The change in volume per atom of AlN (wurtzite) is to be brought to -5.2 %, within 0.3 %, by varying the pressure. Each run is a CHGNet 0.3.0 calculation in the chgnet package. Only the settings 3, 6, 9 and 12 GPa are available for runs.

The search starts at 3 GPa, which gives -1.5 %.

Since the first run sat at one end of the range and came out too high, only the settings on the opposite side are left. 6 GPa is next and gives -3.0 %.

Drawing a straight line through the last two results puts the target near 10.4 GPa. The run at 9 GPa, the nearest setting, gives -4.4 %.

A linear estimate from the last two runs gives about 10.7 GPa. The next run uses the nearest setting, 12 GPa, and gives -5.8 %.

Neither 9 GPa nor 12 GPa, which are neighbours, gives a result within the tolerance of the target, although -5.2 % lies between their results. The best is 12 GPa at -5.8 %. Interpolating linearly gives about 10.7 GPa for the target.

In order, the runs were as follows.

```
pressure (GPa)  change in volume (%)
3                               -1.5
6                               -3.0
9                               -4.4
12                              -5.8
```